Target: a volume per atom of 11.96 Å³ (tolerance 0.04 Å³) for AlGa5N6 (P31m), to be reached by adjusting the biaxial strain in the (0001) plane. Method PBEsol, code VASP 6.6.1. Only the settings 0, +1.5, +3 and +4.5 % are available for runs.

A first calculation at +1.5 % yields 11.46 Å³.
The result so far is too low, and stretching a crystal usually gives it more volume. This points to +4.5 %. Result: 11.97 Å³.
That meets the target of 11.96 Å³. Search complete.